The density is calculated with PET-MAD-S 1.6 in UPET for one candidate at a time, until one of 12 crystals that contain platinum gives 10.55 g/cm³ within 0.30 g/cm³. Known values of the mean atomic mass for all candidates are as follows.

```
candidate     structure  mean atomic mass (u)
Al4CuPt            R-3m                  61.1
ZrPtSi             Pnma                 104.8
Cs2PtClF5          I4mm                  65.7
Cu2AgPt            Pmm2                 107.5
TiPtSi     half-Heusler                  90.3
Pt2SiGe            Pmma                 122.7
Li8PtO6             R-3                  23.1
PtSn2              Pnnm                 144.2
LuPtSn            P-62m                 162.9
CoPtRuSi6          P3m1                  58.2
LaPt2       cubic Laves                 176.4
Pt2AsN3            P2_1                  84.5
```

Earlier results for crystals that contain platinum show that those with a higher mean atomic mass mostly have a higher density. This is used to guide the choice of candidates.

CoPtRuSi6 is calculated first, giving 6.69 g/cm³. The result is too low. Cu2AgPt, whose mean atomic mass is higher at 107.5 u, follows and gives 12.69 g/cm³. A linear estimate from the last two results places the target near a mean atomic mass of 89.9 u. The closest remaining candidate, TiPtSi at 90.3 u, yields 8.92 g/cm³. The linear estimate based on the last two results is a mean atomic mass of 97.7 u. ZrPtSi, with 104.8 u, is the closest candidate left, and 10.62 g/cm³ is obtained. The crystal sought is thus identified after four runs.